We search 13 crystals that contain phosphorus for a band gap of 0.36 eV, within 0.06 eV, calculating one candidate at a time with r2SCAN+D3(BJ) in GPAW. The structures used here had been relaxed with PBEsol in a previous step. The table below gives the known mean atomic mass of every candidate.

```
candidate   structure  mean atomic mass (u)
Ga2AsP          F-43m                  61.3
Ga3SbP2         I-4m2                  65.5
AlGa2P3         I-4m2                  43.2
Al3AsP2          Imm2                  36.3
Al2In2AsP3         Pm                  56.4
GaInAsP        Pmn2_1                  72.6
AlGa3SbP3        Pmm2                  56.4
GaAlP2          P-4m2                  39.7
AlInP2          P-4m2                  50.9
In3SbAsP           Cm                  95.4
Al3AsP2          P3m1                  36.3
Ga8AsP7            R3                  53.1
Al2Ga2As3P         Pm                  56.1
```

The choice is guided by earlier results for crystals that contain phosphorus, in which a higher mean atomic mass mostly coincides with a smaller band gap.

We start with Ga2AsP, which gives 1.47 eV. This lies above the target. With its higher mean atomic mass of 95.4 u, In3SbAsP is calculated next and gives 0.16 eV. Below the target, the search moves to a lower mean atomic mass and takes GaInAsP (72.6 u). This gives 1.03 eV. After three runs, the search was closed without finding the sought crystal. The results indicate that a match requires mean atomic mass from 72.6 u to 95.4 u. None of the candidates not yet computed lies within these bounds. The best result was 0.16 eV, obtained for In3SbAsP.